This section searches 10 crystals of space group P-6m2 for one with a longitudinal speed of sound of 4.3 km/s, to within 0.1 km/s. Candidates are calculated one at a time with PET-MAD-S 1.6 in UPET.

Earlier calculations give the volume per atom for each candidate, as shown in the following table.

```
candidate   volume per atom (Å³)
Ti4AlSbC2                 14.366
Hf2NbMoN4                 10.834
CuAg2Sn                   18.166
NbMo2N3                   10.285
HfPt4Ge                   16.282
Ba3SeS2                   34.117
RhRu3                     13.556
Sr2Ag2PbAs                27.612
MgZnSe2                   23.397
VWC2                      11.392
```

Among crystals of space group P-6m2, earlier results show that those with a larger volume per atom mostly have a lower longitudinal speed of sound. This trend guided the choice of candidates.

The search begins with Ba3SeS2, for which the calculation gives 4.0 km/s.

As this is below the target, the next candidate is MgZnSe2, whose volume per atom of 23.397 Å³ is smaller. Its calculation yields 4.3 km/s.

With this result the search is complete: this crystal is the one that was looked for, and it took two runs to find it.